Using PBEsol in SIESTA 5.4.2, we calculate the density of Os (hcp) at several values of the biaxial strain in the (11-20) plane until it reaches 22.307 g/cm³, within 0.050 g/cm³. Here the available settings are 0, +1, +2 and +3 %, and results exist for no others.

The search opens with a run at 0 %, which gives 22.637 g/cm³.

As the value we have is too high, we use the fact that stretching a crystal usually lowers its density to decide where to go next. This points to +1 %, for which the calculation gives 22.312 g/cm³.

That is close enough to the target, and the search is complete after two runs.